## Locating the share of Se replaced by S that yields a desired band gap for HfSe2 (single layer)

At which share of Se replaced by S does the band gap of HfSe2 (single layer) reach 1.10 eV, within 0.03 eV? We answer this with WC calculations in FLEUR MaX-R8.1. The crystal structures were relaxed beforehand with PBEsol. Only the settings 0, 25, 62.5, 87.5 and 100 % are admissible for the calculations.

We start at 25 % and obtain 0.46 eV. Too low, but a single point leaves the direction open, so a second run follows at 62.5 %. It yields 0.60 eV. The step was too small, though correctly directed. The next run, at 87.5 %, gives 0.91 eV. The result moved toward the target without reaching it. A run further on, at 100 %, returns 1.09 eV. The search is complete after four runs, since this value matches the target within the tolerance.